**Search among crystals of space group F-43m for a specified formation energy**

A formation energy of -0.612 eV/atom, to within 0.100 eV/atom, is sought among 14 crystals of space group F-43m. One candidate at a time is calculated with PBE in GPAW. The mean nearest-neighbour distance of each candidate is known from earlier calculations and is listed in the following table.

| candidate | mean nearest-neighbour distance (Å) |
|---|---|
| ZnIn4HgS8 | 2.535 |
| NbNiWMo | 2.708 |
| NiPdRh4S8 | 2.306 |
| GaW4Se8 | 2.476 |
| GaNiCuAg | 2.617 |
| ZrCu5 | 2.576 |
| GaMo4Se8 | 2.466 |
| NaTlGeF6 | 2.028 |
| TiAlAgRu | 2.711 |
| ZnRhIrGe | 2.634 |
| YFeNi4O8 | 1.981 |
| KLaMgWO6 | 2.118 |
| LiMg2Ge | 2.916 |
| AlNiCuAu | 2.620 |

Earlier results for crystals of space group F-43m show that a larger mean nearest-neighbour distance mostly goes with a higher formation energy. This is used to guide the choice of candidates. Starting with YFeNi4O8, the result is -1.274 eV/atom. The value falls short of the target. Next, KLaMgWO6 is chosen for its larger mean nearest-neighbour distance (2.118 Å), and -2.587 eV/atom is obtained. For KLaMgWO6, the rule of thumb fails, as the result departs from the target. Other factors besides the mean nearest-neighbour distance must play a part, and the search proceeds. Since the result is too low, a larger mean nearest-neighbour distance is required. The candidate TiAlAgRu (2.711 Å) gives -0.318 eV/atom. A straight line through the last two results puts the target at a mean nearest-neighbour distance of about 2.634 Å. Of the remaining candidates, ZnRhIrGe comes nearest (2.634 Å) and gives -0.325 eV/atom. Too high a value calls for a smaller mean nearest-neighbour distance, and ZnIn4HgS8, with 2.535 Å, is calculated next, yielding -0.552 eV/atom. This crystal is accordingly taken as the one that was looked for, and no further crystals are examined.